The share of Zn replaced by Cd at which the mean nearest-neighbour distance of LiZnAs (half-Heusler) reaches 2.5558 Å within 0.0050 Å is sought. It is determined by PET-OMAD-S calculations with UPET. The settings available for runs are limited to 0, 25, 50, 75 and 100 %.

The first run, at 100 %, gives 2.6996 Å. With the end of the range already tried and found too high, the remaining settings all lay on one side. Of these, 50 % was chosen next. It gave 2.6042 Å. From a straight line through the last two results, the target is expected at about 25 %. The run at 25 %, the nearest possible, gives 2.5584 Å. The target of 2.5558 Å is thus met within the tolerance, and the search is concluded after three runs.